Here the search is over 11 crystals that contain aluminium for a formation energy of -1.105 eV/atom, allowing 0.050 eV/atom. The calculations are done one at a time with rev-vdW-DF2 in CP2K.

The mean nearest-neighbour distance values below come from earlier calculations, one for each candidate.

```
candidate          mean nearest-neighbour distance (Å)
TiAlGeN (P-6m2)                                 2.3903
Al3Ga2Sb5 (Imm2)                                2.6908
Li2AlAg (F-43m)                                 2.7280
Al2InAsN2 (I-4m2)                               2.0981
TaAl (Cmmm)                                     2.8207
Al2SeS (P-6m2)                                  2.4000
ScAl4GaN6 (Cm)                                  1.9181
ScAl4InN6 (Cm)                                  1.9405
LiAlTe2 (R3m)                                   2.6069
Sr2AlPd2 (Fdd2)                                 2.8056
Nb3Al3N8 (Pm)                                   1.9079
```

In crystals that contain aluminium, the mean nearest-neighbour distance and formation energy have tended to move together in earlier results: a larger mean nearest-neighbour distance mostly means a higher formation energy. That guides the search.

First up is Sr2AlPd2, and its formation energy is -0.683 eV/atom.

Since the result is too high, I moved to a crystal with a smaller mean nearest-neighbour distance, namely Al2SeS (2.4000 Å), which gives -0.909 eV/atom.

The linear estimate from the last two results is a mean nearest-neighbour distance of roughly 2.0482 Å. Al2InAsN2, with 2.0981 Å, is the closest of those left, and its result is -0.471 eV/atom.

Al2InAsN2 does not follow the rule of thumb: its result is further from the target. So other factors besides the mean nearest-neighbour distance play a role. Since the result is too high, I moved to a crystal with a smaller mean nearest-neighbour distance, namely Nb3Al3N8 (1.9079 Å), which gives -1.086 eV/atom.

With this result the crystal counts as a match for -1.105 eV/atom, and no further candidates need to be checked.